Calculations at the vdW-DF-cx level in SIESTA are used here to find at which biaxial strain in the (0001) plane the volume per atom of MoTeS (R3m) equals 21.84 Å³, within 0.05 Å³. For now, the runs are limited to the settings -1.2, 0, +1.2 and +2.4 %.

A first run at +1.2 % comes out at 21.55 Å³. At present the value is too low. Physics tells us that stretching a crystal usually gives it more volume, so +2.4 % comes next. Its result is 21.87 Å³. Here the result falls within the tolerance around the target 21.84 Å³, and the search ends.